Among 9 crystals of space group P6_3/mmc, the target is a minimum direct gap of 2.6 eV to within 0.1 eV. Calculations use r2SCAN in GPAW and treat one candidate at a time. Lattice parameters and atomic positions were fixed at the values from a PBE relaxation.

The mean atomic mass of each candidate is already known and listed below.

| candidate | mean atomic mass (u) |
|---|---|
| ScN | 29.5 |
| K3As | 48.1 |
| Li3P | 12.9 |
| K3P | 37.1 |
| Na2S | 26.0 |
| Li3Sb | 35.6 |
| Li3As | 23.9 |
| Li3Bi | 57.4 |
| NaS | 27.5 |

Earlier results for crystals of space group P6_3/mmc show that those with a higher mean atomic mass mostly have a smaller minimum direct gap. This guides the choice of candidates.

The search begins with K3P, which gives 0.6 eV.

That is too low, so a crystal with a lower mean atomic mass comes next: Li3P, with a mean atomic mass of 12.9 u. It gives 2.6 eV.

The search therefore ends: this is the crystal sought.